Which of the 11 crystals that contain silver reaches a maximum zone-centre phonon frequency without LO shift of 140.80 cm⁻¹, within 30.00 cm⁻¹? We answer this by calculating candidates one at a time with r2SCAN in the unnamed code.

The candidates and their known mean atomic mass are listed in the table.

| candidate | structure | mean atomic mass (u) |
|---|---|---|
| Ag3Sn | Pmmn | 111 |
| TaNbAg2O6 | R-3 | 59 |
| ZnAgPt2 | Pmmm | 141 |
| TiAlAg | I4mm | 61 |
| YAg2B2C | I4/mmm | 56 |
| Ag2AuSb | P-3m1 | 134 |
| BaLiAgGeSe4 | I-4 | 80 |
| VAg3O4 | C2/c | 55 |
| TiAgIr2 | P4/mmm | 135 |
| Al2CoAg | P4/mmm | 55 |
| TiAgPtRu | F-43m | 113 |

A useful guide comes from earlier results for crystals that contain silver: where the mean atomic mass is higher, the maximum zone-centre phonon frequency without LO shift is mostly lower.

A first run for TaNbAg2O6 yields 906.80 cm⁻¹.

Too high. We therefore moved to a higher mean atomic mass and took Ag2AuSb, with 134 u. It yields 152.08 cm⁻¹.

This crystal meets the target within the tolerance, so no further candidates were needed after two runs.